We calculate the band gap of 12 crystals that contain zinc one after the other with r2SCAN in VASP, until a value lies within 0.10 eV of 3.57 eV. Known values of mean atomic mass for all candidates:

| candidate | structure | mean atomic mass (u) |
|---|---|---|
| ZnCdO2 | R-3m | 52.4 |
| Zn6P3I2Br | P31m | 68.2 |
| ZrZnCu2Se4 | I-4 | 74.9 |
| Mg3Zn2Cd3S8 | Pm | 49.8 |
| CaZnCd2O4 | P-42m | 49.3 |
| ZnCd2O3 | P-3m1 | 56.4 |
| ZnCd2Se3 | I-4m2 | 87.9 |
| ZnPb2Te2Se | I4mm | 135.7 |
| Zn2BeF6 | C222 | 28.2 |
| ZnSi2SnO6 | C2/c | 33.6 |
| TiZnCu2Se2S2 | Aem2 | 57.8 |
| ZnSiAsP | P-4 | 49.8 |

For crystals that contain zinc, earlier results indicate that the band gap is mostly smaller where the mean atomic mass is higher. The choice of candidates follows this trend. Candidate 1, ZnCd2O3, yields 0.32 eV. To bring the value up, Zn2BeF6 is chosen for its lower mean atomic mass of 28.2 u. It yields 5.59 eV. A straight line through the last two results puts the target at a mean atomic mass of about 39.0 u. Of the remaining crystals, ZnSi2SnO6 comes nearest (33.6 u) and gives 3.60 eV. This crystal fits the requirement within the tolerance, which completes the search after three runs.